## Band gap of In2AsP (P3m1) as a function of strain along [0001] under uniaxial stress

Task: find the strain along [0001] under uniaxial stress at which In2AsP (P3m1) has a band gap of 1.103 eV, give or take 0.007 eV. Each run uses mBJ in VASP. Before these calculations, each crystal structure had been relaxed with PBEsol. The available settings are -1.5, -1, -0.5 and 0 %. No others can be run.

To begin, we take 0 %. This yields 1.049 eV. The first setting was the outermost one available. Its value was too low. So the remaining choices all lie on one side. We try −0.5 % next and obtain 1.087 eV.

The change was in the right direction but too small. At −1 %, further along, we get 1.122 eV. No setting meets the target. The settings −1 % and −0.5 % are neighbours, and 1.103 eV falls between their results. Both miss the tolerance. The nearer is −0.5 %, with 1.087 eV. Linear interpolation puts the target at roughly −0.73 %.